Our task is to find, among 8 crystals that contain palladium, a crystal with a maximum atomic spin moment of 1.99 μB, within 0.04 μB. Each candidate gets its own PBEsol calculation in GPAW. We take the crystal structures as relaxed beforehand with PBE, and compute everything here on top of them. Here is the density of states near the Fermi level for each candidate, taken from earlier calculations.

| candidate | structure | DOS within 0.2 eV of the Fermi level (states/eV per atom) |
|---|---|---|
| FePdPt | P3m1 | 0.79 |
| NiPd | NiAs type | 1.83 |
| FePd | NiAs type | 0.84 |
| MnCoNi3Pd3 | P-4m2 | 1.11 |
| Fe3Pd2Pt | P4/mmm | 0.67 |
| CoNiPd2 | Cm | 1.23 |
| Fe5Pd | P-3m1 | 1.06 |
| Fe2PdRu | P4/mmm | 1.10 |

Here the density of states near the Fermi level helps us. For crystals that contain palladium, earlier results show that a higher density of states near the Fermi level mostly means a smaller maximum atomic spin moment, so we pick candidates accordingly.

The first candidate is MnCoNi3Pd3, which gives 3.67 μB. That is too high, so we pick a crystal with a higher density of states near the Fermi level: NiPd, at 1.83 states/eV per atom, which gives 0.85 μB. That is too low, so we pick a crystal with a lower density of states near the Fermi level: CoNiPd2, at 1.23 states/eV per atom, which gives 1.99 μB. So this is the crystal we are looking for, and we stop after three runs.